To find where the band gap of LaLuAl2O6 (I-42m) equals 3.96 eV within 0.01 eV, we vary the biaxial strain in the (001) plane and calculate each setting with PBEsol in GPAW. We compute this quantity only at 0, +1, +2 and +3 %.

The search begins at 0 %, which yields 3.79 eV.

The search starts at one end of the range, where the value turns out too low. The remaining settings all lie on one side, and the run with +2 % returns 3.97 eV. With this value inside the tolerance around the target of 3.96 eV, the search concludes.